This workflow looks for the biaxial strain in the (110) plane that brings the in-plane stress of Ge3Pb (P-4m2) to 0.4 GPa, with a tolerance of 0.1 GPa. The calculations use WC in GPAW. Calculations are possible at -1, -0.5, +0.5 and +1 %. Settings in between these values are not covered.

The starting point is −0.5 %, and the result there is −0.4 GPa. So far the value is too low. It is known that more stretching needs more tensile stress, and this points to +1 % as the next setting. The run there returns 0.7 GPa. A straight line through the last two runs reaches the target at about +0.59 %. The nearest available setting is +0.5 %, which gives 0.4 GPa. The search is complete after three runs, because this value is within the tolerance.